Finding the biaxial strain in the (001) plane that gives AgAu2 (Immm) a chosen volume per atom

The question: at which biaxial strain in the (001) plane does the volume per atom of AgAu2 (Immm) reach 16.305 Å³, within 0.030 Å³? Calculations with LDA in SIESTA 5.4.2 answer it. Only the settings -4.5, -3, -1.5 and 0 % are open to us.

We begin at 0 %. The result is 16.584 Å³. At this point the value is too high. A known fact helps here: stretching a crystal usually gives it more volume. It points the search toward −3 %. The value for −3 % is 16.252 Å³. The target lies between the results at −3 % and 0 %. So the next run is at −1.5 %, between the two. It gives 16.387 Å³. The search ends without a match. Settings −3 % and −1.5 % sit next to each other. Their results enclose 16.305 Å³. Neither is close enough. The best run is −3 %, giving 16.252 Å³. A linear estimate places the target at about −2.4 %.